The question was which of 13 crystals that contain hafnium has a density of 7.9 g/cm³, within 0.2 g/cm³. I calculated the density one candidate at a time with revPBE in SIESTA. For guidance I had the mean atomic mass of all candidates already, as in this table.

| candidate | structure | mean atomic mass (u) |
|---|---|---|
| NaLaHf2O6 | Cmmm | 61 |
| HfGeO4 | I4_1/a | 53 |
| KLaHf2O6 | Amm2 | 63 |
| HfCdSi2O7 | C2 | 42 |
| HfGeO4 | Cmmm | 53 |
| HfC | P6_3/mmc | 95 |
| Zr2HfO6 | C2 | 51 |
| HfWMo2N4 | P2/m | 76 |
| Zr3Hf2N5 | Immm | 70 |
| ZrHfRuN3 | P2_1/m | 69 |
| Hf2SnPbO6 | P4/mmm | 78 |
| Hf2SiPbO8 | I-4m2 | 60 |
| Zr2HfTiNb2N6 | Amm2 | 57 |

For crystals that contain hafnium, previous results suggest that the mean atomic mass and the density mostly rise together. Candidates with a higher mean atomic mass should therefore have a higher density, and I chose on that basis.

Starting with HfCdSi2O7, I got a density of 5.4 g/cm³. To bring the value up, I chose Zr2HfTiNb2N6, with a higher mean atomic mass of 57 u, and it gave 8.2 g/cm³. With the result too high, HfGeO4 (I4_1/a) came next because of its lower mean atomic mass (53 u). It gave 8.0 g/cm³. Since this is within the tolerance, this crystal is the answer, found after three runs.